The task is to find out at which biaxial strain in the (100) plane the band gap of MgSiAs2 (I-42d) equals 0.978 eV, within 0.020 eV, using calculations with PBEsol in VASP 6.6.1. Only the settings -4.5, -3, -1.5 and 0 % can be used for the runs, so we have to pick from this list.

At 0 %, the first calculation gives 1.060 eV. Here is what we know so far: the first run used the end of the range, and its value is too high. The remaining settings all lie on one side of it. Trying -1.5 % next, we get 0.967 eV. We have hit the target of 0.978 eV closely enough, so no more runs are needed. In total the search took two runs. For exactly 0.978 eV, interpolation between the runs gives a setting of about -1.32 %.